Among 14 crystals of four elements, I looked for one with an effective electron mass of 1.63 mₑ (within 0.03 mₑ), calculating the candidates one after another with optPBE-vdW in VASP.

Here are the values of minimum direct gap for the candidates, all from earlier calculations:

| candidate | minimum direct gap (eV) |
|---|---|
| ZnAlPSe (R3m) | 1.92 |
| Zn2AlAgTe4 (I-42m) | 0.88 |
| NaZn2AlTe4 (I-42m) | 1.09 |
| SiBPN4 (R3) | 4.62 |
| Ba2ScBiO6 (R-3) | 1.57 |
| Ca2ScBiO6 (R-3) | 2.21 |
| LaGaAu2O4 (C2/m) | 1.07 |
| Al3SbAsP (Cm) | 1.06 |
| Zn2GaPN4 (I-4) | 2.78 |
| Mg2ZnCdO4 (P3m1) | 0.85 |
| Zn3Be2Se4S (I-4m2) | 1.82 |
| Zn2AlAuTe4 (I-42m) | 0.51 |
| Sr2ScBiO6 (R-3) | 1.87 |
| ScGe2SbTe5 (P3m1) | 0.50 |

For crystals of four elements, earlier results show that the effective electron mass is mostly larger where the minimum direct gap is larger, so the search follows that trend. First up is Zn3Be2Se4S, with a result of 0.16 mₑ. As the result lies below the target, the search continues with SiBPN4, where the minimum direct gap is larger at 4.62 eV, and obtains 1.63 mₑ. This is the one we were after, which ends the search after two runs.